Using PBEsol in VASP, I calculate the Debye temperature of 10 crystals of two elements one by one until one comes to 336 K, within 20 K.

For each candidate, the volume per atom is known from earlier work, and I collect the values in the following table.

```
candidate,volume per atom (Å³)
TiPt3 (Cu3Au type),14.81
NiCu3 (P-6m2),11.06
Mg3Bi2 (C2/m),27.53
Mn2B (I4/mcm),8.50
Na2Li (Cmcm),30.88
NbB2 (P6/mmm),9.09
TiGa (P4/mmm),15.08
Mg3Sb2 (C2/m),25.82
LiPt (WC type),13.45
OsTe2 (Pa-3),21.79
```

For crystals of two elements, a larger volume per atom has mostly gone with a lower Debye temperature in earlier results, and this guides my choice.

1. The first candidate is Na2Li, and its Debye temperature comes out as 174 K.
2. This is too low, so I take a crystal with a smaller volume per atom next: Mg3Sb2, whose volume per atom is 25.82 Å³. It gives 244 K.
3. From a linear estimate through the last two results, I expect the target near a volume per atom of 19.17 Å³. The closest remaining candidate is OsTe2, at 21.79 Å³. It yields 344 K.

With this result I have found the crystal I was looking for.